The search concerned Zr3HfO8 (P-4m2): at which share of Zr replaced by Ti would its electronic permittivity be 5.8, within 0.1? It was carried out with r2SCAN+D3(BJ)-ATM in the unnamed plane-wave code. The calculations started from structures that had already been relaxed with PBE. Calculations could be performed at 0, 33.3, 66.7 and 100 %, and at these settings alone.

The search began at 33.3 %, where the value came out at 5.6. As the result lay below the target and the direction was not yet known, a second run was made at 66.7 %. This gave 6.2. The search ended without success. Between the neighbouring settings 33.3 % and 66.7 % the result crossed the target of 5.8, but both values lay outside the tolerance. The nearer of the two was 33.3 %, at 5.6, and a straight line between them gave about 44 % for the target.